The pressure at which NaLaZr2O6 (P4/mmm) has the wanted density

Goal: find the pressure at which NaLaZr2O6 (P4/mmm) has a density of 5.524 g/cm³ (±0.020 g/cm³). All runs used PBE in the unnamed code. Runs are only available at 0, 4, 8, 12 and 16 GPa.

At 0 GPa the result is 5.170 g/cm³. The value is too low, and since pressure raises the density, the next run uses 8 GPa. It gives 5.416 g/cm³. Drawing a straight line through the last two results gives about 11.5 GPa. At 12 GPa, the closest setting, the result is 5.527 g/cm³. Close enough to 5.524 g/cm³, so that ends the search after three runs.